11 films with (110) faces that contain silicon are candidates. Target surface energy: 1.86 J/m², within 0.08 J/m². Each is calculated in turn with PBEsol in the unnamed code.

Each candidate already has a calculated mean nearest-neighbour distance, listed below.

```
candidate	crystal structure	film	mean nearest-neighbour distance (Å)
MgSiO3(110)	Cmcm	7.7 Å	1.768
CoSi2(110)	fluorite	3.8 Å	2.264
TiNbSi4(110)	F222	4.1 Å	2.485
SnSiO4(110)	C222_1	10.2 Å	1.695
MnCo2Si(110)	Heusler	7.9 Å	2.349
TiVSi2Ge2(110)	F222	10.3 Å	2.495
CoRuSi4(110)	C2/m	3.6 Å	2.302
WSi2(110)	I4/mmm	6.8 Å	2.531
Si2N2O(110)	Cmc2_1	18.8 Å	1.662
ThSi2(110)	I4_1/amd	5.8 Å	2.591
K2SiF6(110)	Fm-3m	5.7 Å	1.918
```

For films with (110) faces that contain silicon, earlier results link a larger mean nearest-neighbour distance mostly to a higher surface energy, which guides the next choice. Run 1 is CoRuSi4(110), with surface energy at 2.01 J/m². This is too high, so a crystal with a smaller mean nearest-neighbour distance is taken next: CoSi2(110), whose mean nearest-neighbour distance is 2.264 Å. It gives 1.88 J/m². This crystal lies within tolerance of the target, and the search is complete.